### Selecting one of the crystals that contain palladium by its shear modulus

Calculations with PET-OMat-S in UPET search 11 crystals that contain palladium for a shear modulus of 17.31 GPa, within 3.00 GPa. One candidate is calculated at a time. The volume per atom of every candidate is known from earlier calculations. It is listed in the following table.

| candidate | structure | volume per atom (Å³) |
|---|---|---|
| PdPtSi2 | Pmn2_1 | 15.214 |
| Pd5Pt | Pmmm | 15.330 |
| Ni3PdSi4 | Pm | 12.870 |
| Pd3Sn | Cu3Au type | 16.476 |
| PdRuSi4 | R-3m | 15.659 |
| Pd3Pt3Si2 | Pmmm | 14.713 |
| Fe2Ni3Pd2Ir | Pmm2 | 12.788 |
| FeNiPd2 | P2/m | 12.990 |
| Al3CdPd2 | Fmm2 | 17.419 |
| FeNi4Pd2 | C2/m | 12.118 |
| Fe2Ni4PdPt | Pmm2 | 12.341 |

Earlier results for crystals that contain palladium show that those with a larger volume per atom mostly have a lower shear modulus. This trend guided the choice of candidates. Ni3PdSi4 is calculated first. Its shear modulus comes out as 60.70 GPa. This lies above the target. A larger volume per atom is needed. PdRuSi4 has 15.659 Å³ and gives 17.39 GPa. This crystal is the one sought. The search needed two runs in total.